Cd2Cu2N (P4/mmm): the pressure is sought at which the lattice parameter a equals 3.8886 Å within 0.0008 Å. Runs use PBE in VASP 6.6.1. The available settings are limited to 0, 1.5, 3 and 6 GPa.

The search begins at 0 GPa, with a result of 3.9047 Å. The last result was too high. Given that pressure usually shortens the lattice parameters, 1.5 GPa is chosen next. It yields 3.9040 Å.

Not far enough yet. Continuing in the same direction to 6 GPa: 3.8892 Å. The result lies within tolerance. Total: three runs.